Among 11 crystals of two elements, you look for a density of 6.077 g/cm³, with a tolerance of 0.300 g/cm³. The calculations run one by one in VASP 6.6.1 with LDA. Here is the known mean atomic mass of each candidate.

```
candidate    structure  mean atomic mass (u)
TaOs3       Cu3Au type                   188
NaI        zinc blende                    75
Li5Mg            P-62m                    10
NaAl         CsCl type                    25
In3As       Cu3Au type                   105
ZnS               P3m1                    49
La3Zn       Cu3Au type                   121
YAs          rock salt                    82
BiTe         CsCl type                   168
CaSe          P6_3/mmc                    60
MoSb         CsCl type                   109
```

Among crystals of two elements, those with a higher mean atomic mass mostly have a higher density in earlier results, and this guides our choice.

First you compute ZnS and get 4.343 g/cm³. Too low, so you choose CaSe, whose mean atomic mass is higher at 60 u. The calculation gives 3.306 g/cm³. Contrary to the rule, CaSe moves away from the target. So the mean atomic mass is only part of the picture, and the search goes on. To raise the value, you take YAs, with a higher mean atomic mass (82 u), and obtain 5.871 g/cm³. The value is close enough to 6.077 g/cm³, so this crystal is the answer.